For Zr2HfNb2N5 (Cm), the uniaxial stress should reach 8.2 GPa, within 0.8 GPa. The task is to find the strain along [010] under uniaxial stress at which this happens. Each run is a PET-MAD-S 1.6 calculation in UPET. The set of possible settings is -3, -1.5, +1.5 and +3 %, and no others can be run.

At -1.5 %, the first run gives -4.1 GPa.

So far the result is too low. Since more stretching needs more tensile stress, the next setting should be +3 %. The run with +3 % gives 7.7 GPa. The target of 8.2 GPa is met within the tolerance. The search took two runs.